Problem: at which strain along [11-20] under uniaxial stress does the density of TiTaTe4 (P-3m1) reach 8.31 g/cm³, to within 0.01 g/cm³? We answer this with PBE+D3(BJ) calculations in GPAW 26.7.0. Keep in mind that calculations are available only at -4.5, -3, -1.5 and 0 %, so the answer has to be one of these settings.

The calculation at 0 % comes out at 8.15 g/cm³. So far the result is too low. Recall that stretching a crystal usually lowers its density. Following that, we try −1.5 % next and obtain 8.21 g/cm³. A straight line through the last two runs reaches the target at about −4.0 %. The nearest available setting is −4.5 %, which gives 8.31 g/cm³. That is within the tolerance, which ends the search after three runs.